PBE calculations in VASP 6.6.1 are used to find the biaxial strain in the (0001) plane at which Mg8TeSe3S4 (P3m1) has a band gap of 1.371 eV, to within 0.006 eV. Calculations can be done at 0, +0.75, +1.5 and +2.25 % only.

Initial setting 0 % gives 1.286 eV.

The first run used a setting at one end of the available range, and its value came out too low. Only settings on one side remain, so the next run uses +1.5 %. It gives 1.368 eV.

This meets the target within the tolerance, and no further runs are needed.